Finding the biaxial strain in the (0001) plane that gives AlInBiP (R3m) a target volume per atom

Calculations with MACE-MPA-0 in MACE are used to find the biaxial strain in the (0001) plane at which AlInBiP (R3m) has a volume per atom of 29.12 Å³, within 0.07 Å³. The workflow accepts -4.5, -3, -1.5 and 0 % as settings and no others.

A first calculation at 0 % gives 29.54 Å³. The current value is too high. Since stretching a crystal usually gives it more volume, the next run uses -1.5 %, which gives 29.08 Å³. With this result inside the tolerance, the workflow finishes after two runs. An interpolation between the runs puts the exact target of 29.12 Å³ near -1.37 %.